At which biaxial strain in the (0001) plane does the band gap of MgSnO3 (R-3) come to 2.707 eV, within 0.008 eV? Calculations with PBEsol in VASP answer this. Runs are available only at the following settings: -1.5, -1, -0.5 and 0 %.

At -1.5 %, the first result is 2.873 eV.

The first run used an end setting of the range and the result was too high. Only settings on one side remain. The next run uses -0.5 %, which gives 2.766 eV.

Drawing a straight line through the last two points puts the target near +0.05 %. The run at 0 %, the closest available setting, gives 2.710 eV.

This is within tolerance of the target, and the search ends.